The task is to find, among 13 crystals that contain silicon, a crystal with a maximum zone-centre phonon frequency without LO shift of 184.7 cm⁻¹, within 30.0 cm⁻¹. Candidates are calculated one at a time with PBEsol in VASP. The volume per atom of each candidate is known from earlier calculations and is listed below.

```
candidate,volume per atom (Å³)
HfPtSi (half-Heusler),18.3
Si4SnC5 (I-4),11.3
Si5Ge (I-4m2),20.4
TiNb2Si2 (P4/mbm),15.3
SiGe2Sn (I-42d),24.5
Si7C (P3m1),17.5
NaSr2SiI (P4mm),42.0
NaCdSi (P4/nmm),22.5
Si9Ge (R3m),20.3
ZrHfSiC (P4/mmm),15.7
SiPb2 (fluorite),28.4
Si2SnCO8 (Immm),8.9
Hf2TiSiO8 (I-4m2),11.3
```

The choice of candidates follows a trend seen in earlier results for crystals that contain silicon, where a larger volume per atom mostly goes with a lower maximum zone-centre phonon frequency without LO shift.

1. First, HfPtSi is calculated. Its maximum zone-centre phonon frequency without LO shift is 264.2 cm⁻¹.
2. The result is too high. The next candidate, Si5Ge, has a larger volume per atom (20.4 Å³) and gives 494.8 cm⁻¹.
3. For Si5Ge, the result departed from the target, in contrast to the expected trend. This shows that the volume per atom alone does not decide the result. The search continues. With the result too high, the search turns to a larger volume per atom. SiPb2, with 28.4 Å³, gives 172.6 cm⁻¹.

This lies inside the tolerance, which identifies this crystal as the one sought.